**Finding the biaxial strain in the (0001) plane that gives Ag (P6_3/mmc) a chosen mean nearest-neighbour distance**

This section asks what biaxial strain in the (0001) plane brings the mean nearest-neighbour distance of Ag (P6_3/mmc) to 2.72 Å. A tolerance of 0.01 Å applies, and the calculations use PBEsol in VASP 6.6.1. Runs can be carried out at -4.5, -3, -1.5 and 0 %, and at no other setting.

The initial run is made at 0 % and gives 2.85 Å. So far the value is too high. The relevant fact is that stretching a crystal usually moves its atoms apart. Accordingly, −3 % is tried next. Its result is 2.77 Å.

Drawing a straight line through the two latest points places the target near −4.9 %. The run is made at −4.5 %, the nearest available setting, and gives 2.72 Å. This meets the target of 2.72 Å within the tolerance. Three runs were needed in total.